At which pressure does Ga2Cu2Se3S (C2) have a density of 5.524 g/cm³, to within 0.010 g/cm³? We address this with PET-OMat-S+D3(BJ) calculations in UPET. Calculations could be carried out at 0, 1, 2, 3 and 4 GPa and at no other settings.

The first run, at 0 GPa, gives 5.340 g/cm³. The value obtained so far is too low. Since pressure raises the density, the search moves to 2 GPa. This run gives 5.482 g/cm³. The last two runs suggest, on a straight line, a setting of about 2.6 GPa. The closest available choice is 3 GPa, which gives 5.549 g/cm³. The search ends without a match. The target of 5.524 g/cm³ lies between the results for 2 GPa and 3 GPa. Neither result is within the tolerance. The best available setting is 3 GPa, which gives 5.549 g/cm³. Linear interpolation places the target near 2.6 GPa.